Target for this series: a volume per atom of 12.53 Å³ for Sr2TiSnO6 (P4/mmm), within 0.03 Å³, by adjusting the pressure. Calculations are done with WC in SIESTA. The accessible settings are limited to 0, 2, 4 and 8 GPa, and the answer is therefore confined to these values.

The series began at 0 GPa, with a result of 12.76 Å³. Since the value so far is too high and pressure lowers the volume per atom, the search continued with 4 GPa. This run gave 12.48 Å³.

The target is enclosed by the runs at 0 GPa and 4 GPa. A run at 2 GPa, which lies between them, gave 12.61 Å³. The target of 12.53 Å³ is bracketed by the results for 2 GPa and 4 GPa, which are neighbours among the available settings. Both miss the tolerance, so no setting is accepted. The result for 4 GPa is the closest, at 12.48 Å³. By linear interpolation the target would be reached at about 3.2 GPa.